Finding the strain along [110] under uniaxial stress that sets the volume per atom of Zr3HfO8 (P-4m2)

At which strain along [110] under uniaxial stress does the volume per atom of Zr3HfO8 (P-4m2) reach 11.66 Å³, within 0.01 Å³? Calculations with PBE in Quantum ESPRESSO 7.5 answer this. Only the values 0, +0.8, +1.6 and +2.4 % can be sampled in the calculations.

The search begins at 0 %, which gives 11.49 Å³.

The last value was too low. It is known that stretching a crystal usually gives it more volume. This points to +0.8 % as the next setting. The run gave 11.55 Å³.

A linear estimate from the last two runs puts the target near +2.27 %. The closest setting is +2.4 %. It gives 11.66 Å³.

This result lies close enough to the target of 11.66 Å³. The search stops after three runs.